This section describes a search among 13 phosphorus vacancies for a defect formation energy of 4.25 eV, allowing 0.10 eV. Candidates are calculated one at a time with PBE in the unnamed plane-wave code. The following table gives the maximum shift of a host atom for each candidate. All values come from earlier calculations.

| candidate | crystal structure | defect | max. shift of a host atom (Å) |
|---|---|---|---|
| AlGa3P4 | Amm2 | P vacancy (next to 4 Ga), cell of 31 atoms | 0.16 |
| Ga4In3As2P5 | Cm | P vacancy (site 3 of 5), cell of 27 atoms | 0.48 |
| In6AsP5 | C222 | P vacancy (site 3 of 3), cell of 23 atoms | 0.45 |
| TaNb3AsP3 | Cm | P vacancy (site 3 of 3), cell of 23 atoms | 0.04 |
| WP | Pnma | P vacancy, cell of 31 atoms | 0.10 |
| Al3As2P | Imm2 | P vacancy, cell of 29 atoms | 0.28 |
| Mn3P2 | C2/m | P vacancy (7-fold site), cell of 29 atoms | 0.22 |
| In2PN | P-4m2 | P vacancy, cell of 31 atoms | 0.37 |
| Zr2As3P | Pm | P vacancy (7-fold site), cell of 23 atoms | 0.11 |
| Co3Ni3P4 | Pmm2 | P vacancy (next to 4 Co and 3 Ni), cell of 29 atoms | 0.24 |
| FePTe3 | – | P vacancy, sheet, cell of 29 atoms | 1.05 |
| CaZnPI | R3m | P vacancy, cell of 27 atoms | 0.13 |
| Zn3P2 | P4_2/nmc | P vacancy (site 3 of 3), cell of 39 atoms | 0.36 |

For phosphorus vacancies, earlier results indicate that the defect formation energy is mostly lower where the maximum shift of a host atom is larger. The choice of candidates follows this trend. Starting with the P vacancy in CaZnPI, we obtain a defect formation energy of 3.57 eV. To raise the value, the next candidate is the P vacancy in TaNb3AsP3, with a smaller maximum shift of a host atom, namely 0.04 Å. Its result is 4.30 eV. This crystal therefore meets the target of 4.25 eV within the tolerance, and the search ends after two runs.